Searching platinum-doped crystals for a given change in volume per atom

The question was which of 9 platinum-doped crystals has a change in volume per atom of 1.3 %, within 0.1 %. I calculated the change in volume per atom one candidate at a time with PBE in VASP. For each candidate, the distance to the site's neighbours is known from previous calculations:

| candidate | crystal structure | defect | mean distance to neighbours (Å) |
|---|---|---|---|
| ScAuGe | P6_3mc | Pt-doped, cell of 36 atoms | 2.676 |
| LiPd2Sn | Heusler | Pt-doped, cell of 32 atoms | 2.742 |
| Ni23B6 | Fm-3m | Pt-doped, cell of 29 atoms | 2.474 |
| HfNi5 | F-43m | Pt-doped, cell of 24 atoms | 2.455 |
| Os | hcp | Pt-doped, cell of 36 atoms | 2.751 |
| Cu4SnAs10 | R3m | Pt-doped, cell of 30 atoms | 2.403 |
| Ru | hcp | Pt-doped, cell of 36 atoms | 2.720 |
| Al4CuIr | R-3m | Pt-doped, cell of 24 atoms | 2.568 |
| CoNi3Si8 | Pm-3m | Pt-doped, cell of 24 atoms | 2.461 |

To choose, I relied on what earlier results show for platinum-doped crystals: where the distance to the site's neighbours is larger, the change in volume per atom is mostly smaller.

I started with Pt-doped HfNi5, which gave 2.0 %.

The value was above the target. Going to a larger distance to the site's neighbours meant Pt-doped Ni23B6, at 2.474 Å, which gave 1.3 %.

That matches the target of 1.3 %, so the search among the crystals ended here after two runs.